At which biaxial strain in the (001) plane does the volume per atom of GeS2 (I-42d) come to 25.19 Å³, within 0.07 Å³? The question was answered with HSE06 calculations carried out in the unnamed plane-wave code. Runs are available at -1.5, 0, +1.5 and +3 % and at no other settings, which means the setting in question can only be one of these.

A first calculation at 0 % yields 24.67 Å³. It is known that stretching a crystal usually gives it more volume. With the current value too low, this pointed the search toward +3 %, and the run there gave 25.41 Å³.

A straight line through the last two runs reaches the target at about +2.1 %, so the nearest available setting, +1.5 %, is taken next and gives 25.04 Å³. The search ended without a setting inside the tolerance. Between the neighbouring settings +1.5 % and +3 %, the results bracket 25.19 Å³, yet both miss it by too much. The closest is +1.5 % with 25.04 Å³, while linear interpolation places the target near +2.1 %.

Taken together, the runs described above are summarized below in the order of their execution.

\begin{tabular}{lr}
\hline
strain (\%) & volume per atom (Å³) \\
\hline
0 & 24.67 \\
3 & 25.41 \\
1.5 & 25.04 \\
\hline
\end{tabular}